Tuning the pressure of Ir (diamond) by volume per atom

At which volume per atom does the pressure of Ir (diamond) reach -7.8 GPa, within 0.9 GPa? LDA calculations in the unnamed code answer this. The available settings are 19.717, 20.533, 20.538 and 21.36 Å³, and no others.

The first run, at 19.717 Å³, gives 9.6 GPa. The value so far is too high. Since a smaller volume means a higher pressure, the next setting is 20.538 Å³, which gives -0.1 GPa. A linear estimate based on the last two runs gives about 21.190 Å³. The closest setting available is 21.36 Å³, with -7.8 GPa. That meets the target -7.8 GPa within the tolerance. Search complete after three runs.